Which of 14 crystals of space group C2/m has a Debye temperature of 790 K, within 20 K? The Debye temperature is calculated with MACE-MPA-0 in MACE 0.3.16, one candidate at a time.

The mean atomic mass is already known for every candidate:

| candidate | mean atomic mass (u) |
|---|---|
| CdPb4Te5 | 157.92 |
| Ti2W3Si4 | 84.40 |
| Li3Al2GaO6 | 20.04 |
| V5WN6 | 43.55 |
| Y4Hf2TiSnO14 | 50.14 |
| CaMgSe2 | 55.58 |
| CaCd2C3N6 | 32.08 |
| Ti3GeO8 | 28.69 |
| Pb5SeS4 | 124.32 |
| In3Ag5O4 | 78.98 |
| Co2PdPt | 104.84 |
| Ta3NbO8 | 63.65 |
| Hf2In2O7 | 63.51 |
| GdGa3O6 | 46.24 |

In crystals of space group C2/m, as earlier results show, the Debye temperature mostly falls as the mean atomic mass rises: a higher mean atomic mass goes with a lower Debye temperature. This guides the search. First comes CaCd2C3N6, with a Debye temperature of 349 K. The value lies below the target, so the next candidate needs a lower mean atomic mass. Li3Al2GaO6, with 20.04 u, gives 802 K. This crystal is the one that was looked for, and the search ends after two runs.